Which of 11 crystals that contain yttrium has a longitudinal speed of sound of 3.9 km/s, within 0.1 km/s? The longitudinal speed of sound was calculated with MACE-MPA-0 in MACE 0.3.16, one candidate at a time.

For reference, here is the mean nearest-neighbour distance of every candidate, taken from previous calculations.

```
candidate  structure  mean nearest-neighbour distance (Å)
Y6AlGaN8        P3m1                                2.064
YScAl2N4          P1                                2.057
YAs3O8            Cm                                1.896
LuYTaNbO8         P2                                1.987
K2Y2S3O           Pm                                2.665
YTaWMo3          R3m                                2.833
Y3Sc2AlN6         Cm                                2.219
YSc2In3N6         Cm                                2.293
Y2Te2S         P-6m2                                2.928
YInSi2O7          C2                                1.748
YAl2GaO6         R32                                1.915
```

Within crystals that contain yttrium, the mean nearest-neighbour distance and the longitudinal speed of sound have mostly moved in opposite directions in earlier results: a larger mean nearest-neighbour distance, a lower longitudinal speed of sound. That helps decide where to look.

The first candidate is K2Y2S3O, whose longitudinal speed of sound comes out at 4.9 km/s. The result lies above the target. We therefore moved to a larger mean nearest-neighbour distance and tried Y2Te2S (2.928 Å), which gives 3.8 km/s. So this is the crystal we were after, and no further candidates need checking.